The aim is to find, among 12 crystals that contain indium, a crystal whose Young's modulus is 66 GPa within 3 GPa. Each candidate is calculated in turn with PET-MAD-S 1.6 in UPET.

We list the mean nearest-neighbour distance of the candidates in the table below. The values are taken from earlier calculations.

```json
[
  {"candidate": "In5Sb2As3 (Cm)", "mean nearest-neighbour distance (Å)": 2.68},
  {"candidate": "Al2InAsP2 (Imm2)", "mean nearest-neighbour distance (Å)": 2.43},
  {"candidate": "Sc6GaInN8 (C2)", "mean nearest-neighbour distance (Å)": 2.21},
  {"candidate": "GaInSe2 (P4/mmm)", "mean nearest-neighbour distance (Å)": 2.85},
  {"candidate": "Ga3In3Sb5P (Pm)", "mean nearest-neighbour distance (Å)": 2.63},
  {"candidate": "Al2In3P5 (Imm2)", "mean nearest-neighbour distance (Å)": 2.43},
  {"candidate": "AlGaIn2Sb2As2 (P-4m2)", "mean nearest-neighbour distance (Å)": 2.61},
  {"candidate": "VInPb2O6 (P4/mmm)", "mean nearest-neighbour distance (Å)": 2.10},
  {"candidate": "GaIn3SbP3 (Pmm2)", "mean nearest-neighbour distance (Å)": 2.51},
  {"candidate": "La2InAu2Ge (P3m1)", "mean nearest-neighbour distance (Å)": 2.87},
  {"candidate": "InTlN2 (P3m1)", "mean nearest-neighbour distance (Å)": 2.19},
  {"candidate": "AlInSbP (Cm)", "mean nearest-neighbour distance (Å)": 2.51}
]
```

The choice of candidates is guided by earlier results for crystals that contain indium. In these, the Young's modulus is mostly lower when the mean nearest-neighbour distance is larger.

The first candidate is Al2InAsP2, with a Young's modulus of 97 GPa.

Too high a result calls for a larger mean nearest-neighbour distance. The candidate GaIn3SbP3, at 2.51 Å, gives 80 GPa.

Drawing a straight line through the last two results gives a mean nearest-neighbour distance near 2.58 Å. AlGaIn2Sb2As2, with a mean nearest-neighbour distance of 2.61 Å, is the nearest candidate left and yields 70 GPa.

A linear estimate from the last two results places the target near a mean nearest-neighbour distance of 2.65 Å. The closest remaining candidate is Ga3In3Sb5P, at 2.63 Å, which gives 65 GPa.

The crystal therefore meets the target. No further candidates were examined.